### Tuning of the in-plane stress of TiWO4 (Cmmm) by biaxial strain in the (001) plane

Sought is the biaxial strain in the (001) plane at which TiWO4 (Cmmm) has an in-plane stress of -6.2 GPa, within 0.6 GPa. Calculations with PBEsol in VASP are used. The settings available for runs are limited to -1.5, -0.75, +0.75 and +1.5 %.

Starting at +1.5 %, the result is 6.3 GPa. It is known that more stretching needs more tensile stress. With the current value too high, +0.75 % was therefore chosen next, and 3.2 GPa was obtained. A straight line through the last two runs reaches the target at about -1.52 %. The nearest available setting is -1.5 %, which gives -6.5 GPa. This is within the tolerance, and the search ends.